## Search over pressure for a target minimum direct gap in In2SeS (P3m1)

The question here is at which pressure the minimum direct gap of In2SeS (P3m1) reaches 0.532 eV, within 0.020 eV. We answer it with calculations using PBE+D3(BJ) in VASP. Results can be looked up for the settings 0, 1.5, 3 and 6 GPa, but not for any intermediate setting.

The first run, at 0 GPa, gives 0.499 eV. The first run was made at an extreme setting, and the result was below the target. Only one side of the range is left to try. With 1.5 GPa the value is 0.540 eV. Since this is within the tolerance, the search is complete.